We seek, among 10 bromine-doped crystals, a crystal whose maximum gap near the Fermi level is 1.78 eV to within 0.10 eV. Each candidate is calculated in turn using r2SCAN in the unnamed plane-wave code. From earlier calculations, the candidates have the following distance to the site's neighbours:

| candidate | crystal structure | defect | mean distance to neighbours (Å) |
|---|---|---|---|
| ZnCd3HgSe5 | Cm | Br-doped, cell of 40 atoms | 2.918 |
| Cd4Te3S | Pmm2 | Br-doped, cell of 32 atoms | 2.949 |
| MoS2 | – | Br-doped, sheet, cell of 36 atoms | 2.633 |
| Lu2TaNbO8 | P2 | Br-doped, cell of 24 atoms | 2.566 |
| CuCSN | R3m | Br-doped, cell of 32 atoms | 1.780 |
| GeS2 | I-42d | Br-doped, cell of 48 atoms | 2.504 |
| CsCrS2 | R-3m | Br-doped, cell of 28 atoms | 2.762 |
| Ba5Ta4O15 | P-3m1 | Br-doped, cell of 24 atoms | 2.564 |
| ZnAg2SnS4 | Pmn2_1 | Br-doped, cell of 32 atoms | 2.810 |
| CdCuAgSiS4 | I-4 | Br-doped, cell of 32 atoms | 2.841 |

Among bromine-doped crystals, a larger distance to the site's neighbours mostly goes with a smaller maximum gap near the Fermi level, according to earlier results. The search uses this rule.

1. For Br-doped ZnAg2SnS4, the first candidate, the calculation gives 0.46 eV.
2. The result is below target, so a smaller distance to the site's neighbours is called for. Br-doped GeS2 has 2.504 Å and comes out at 1.74 eV.

Since this agrees with the target 1.78 eV, the crystal sought has been found.